This search targets a mean nearest-neighbour distance of 1.8839 Å, within 0.0010 Å, for VO2 (P4_2/mnm), varying the biaxial strain in the (001) plane. All runs use PBEsol in VASP. Runs can be performed at -2, -1, 0, +1 and +2 %, and at no other setting.

A first calculation at 0 % gives 1.9068 Å. It is known that stretching a crystal usually moves its atoms apart. As the value was too high, the search moved to −1 %, and the result was 1.9007 Å. The result approached the target without reaching it. The next run, at −2 %, continues in that direction and gives 1.8833 Å. This is within the tolerance, and the search was stopped after three runs. Interpolation between the runs gives about −1.97 % as the setting for exactly 1.8839 Å.